Crystals of space group R3m: selection of a candidate by mean nearest-neighbour distance

This search examines 12 crystals of space group R3m for a mean nearest-neighbour distance of 1.78 Å, with a tolerance of 0.04 Å. Each candidate is calculated individually with PBEsol, using GPAW 26.7.0. The mean atomic mass of each candidate is already known and is listed below.

```
candidate,mean atomic mass (u)
Rb2Li2AsBr,56.6
Ni2CuSn,74.9
GeSnPb2,151.4
NaSeCN,32.0
ZnSiCS,34.4
VTlC2,69.8
BSbAsP,59.6
AuBiSeO,125.2
Sc2PdPtBi2,134.9
Ti2GeSnO8,34.6
NaGaTeS,63.1
InPbAsSe,119.0
```

Among crystals of space group R3m, a higher mean atomic mass has in earlier results mostly gone with a larger mean nearest-neighbour distance, and the selection is guided accordingly.

BSbAsP is calculated first. Its mean nearest-neighbour distance is 2.14 Å. This is too high, so a crystal with a lower mean atomic mass is taken next. The choice is NaSeCN, with a mean atomic mass of 32.0 u, and it gives 1.69 Å. The last two results, joined by a straight line, point to a mean atomic mass of about 37.5 u. Calculation for the nearest remaining candidate, Ti2GeSnO8 with 34.6 u, returns 1.78 Å. Accordingly, this is the crystal sought, and the search is concluded.